Among 12 crystals that contain selenium, the task is to find one with an effective hole mass of 0.41 mₑ, within 0.03 mₑ. The effective hole mass is calculated with LDA in GPAW, one candidate at a time. The calculations were performed on crystal structures previously relaxed with PBEsol. Earlier calculations give the minimum direct gap of each candidate, as listed below.

```
candidate   structure  minimum direct gap (eV)
KLiNb2Se4       P-3m1                      1.3
Cs2SeCl6        Fm-3m                      2.7
Al2SeS         Pmn2_1                      1.7
Zn2Be2SeS3       P3m1                      2.8
Tl2SnSe3          P-1                      0.6
Cd6TeSe3S2       P31m                      0.6
Pb2SeS          P-3m1                      1.0
ZnBeCd2Se4       Pmm2                      1.0
GeSe2           I-42d                      1.6
Nb2ZnCdSe7         C2                      0.3
ZnPbSe2          P3m1                      1.2
MgCdSe2          P3m1                      1.2
```

Among crystals that contain selenium, a larger minimum direct gap has mostly gone together with a larger effective hole mass in earlier results, and the search uses this to choose the next candidate. We start with Nb2ZnCdSe7, which gives 0.35 mₑ. This is too low, so the next candidate has a larger minimum direct gap: Tl2SnSe3, whose minimum direct gap is 0.6 eV. It gives 0.33 mₑ. Contrary to the rule of thumb, Tl2SnSe3 moved the result further from the target. This shows that the minimum direct gap is not all that matters. We continue. Since the value is too low, the next choice is Pb2SeS, with a larger minimum direct gap of 1.0 eV. The result is 0.24 mₑ. The result for Pb2SeS moved away from the target, against the rule of thumb, so the minimum direct gap does not settle the matter on its own. The search continues. Since the value is too low, the next choice is ZnPbSe2, with a larger minimum direct gap of 1.2 eV. The result is 0.43 mₑ. That value is close enough to 0.41 mₑ, so this crystal is the one sought, found after four runs.